The task is to find, among 10 crystals that contain arsenic, a crystal whose estimated Vickers hardness lies within 0.1 GPa of 3.6 GPa. Candidates are calculated one after the other with PET-OMat-S in UPET.

Values of the formation energy for all candidates come from earlier calculations and are shown here.

```
candidate,structure,formation energy (eV/atom)
Al4SbAs2P,Pm,-0.4044
Ga5InAs6,P3m1,-0.3001
Ga2In2SbAs3,R3m,-0.1877
In4SbAsP2,Pm,-0.1636
Al3In3Sb2AsP3,Pmm2,-0.2705
Al3As2P,I-4m2,-0.5238
AlGa2As2P,P3m1,-0.4074
Al4As3P,P3m1,-0.5084
Ga5SbAs2P2,I-4m2,-0.2956
GaIn2SbAs2,I-4m2,-0.1788
```

Since earlier results for crystals that contain arsenic show that those with a higher formation energy mostly have a lower estimated Vickers hardness, the formation energy of each candidate offered a guide to where its estimated Vickers hardness would lie.

Al3In3Sb2AsP3 is calculated first. Its estimated Vickers hardness is 4.3 GPa. This is above the target, and Ga2In2SbAs3 is chosen next for its higher formation energy of −0.1877 eV/atom. It yields 3.6 GPa. This crystal is the one that was looked for, and the search ends after two runs.